## Target ionisation energy: a search over films that contain sodium

Which of 13 films that contain sodium has an ionisation energy of 7.959 eV, within 0.100 eV? We compute the ionisation energy one candidate at a time with HSE06@PBE in GPAW. Prior to these runs, each structure was relaxed with r2SCAN. Below are the band gaps of the candidates, as found in earlier calculations.

```
candidate	crystal structure	film	band gap (eV)
NaBiF4(11-20)	R-3m	4.0 Å	6.02
Na5LiC6(010)	Imm2	18.2 Å	4.54
Na3Sb(0001)	P6_3/mmc	4.8 Å	1.10
NaLaTe2(10-10)	R-3m	6.6 Å	2.18
Na2Se(110)	antifluorite	14.5 Å	2.85
Na4SeS(101)	P4/mmm	15.3 Å	3.11
NaSbO3(11-20)	R-3	8.0 Å	3.71
Na3PN2O6(010)	Imm2	10.5 Å	4.22
RbNaF2(110)	P4/mmm	7.9 Å	6.33
Na2PdC2(11-20)	P-3m1	6.7 Å	1.58
NaH(001)	rock salt	16.8 Å	4.11
K2NaAlF6(110)	Fm-3m	11.5 Å	7.51
NaSbO2(001)	C2/c	4.4 Å	3.67
```

Earlier results for films that contain sodium show that those with a larger band gap mostly have a higher ionisation energy, which guides the choice.

The first candidate is NaSbO2(001), with an ionisation energy of 5.687 eV. Below the target, hence NaBiF4(11-20) next, whose band gap of 6.02 eV is larger. Result: 7.958 eV. The target, 7.959 eV, is met within tolerance, so the search ends with this crystal after two runs.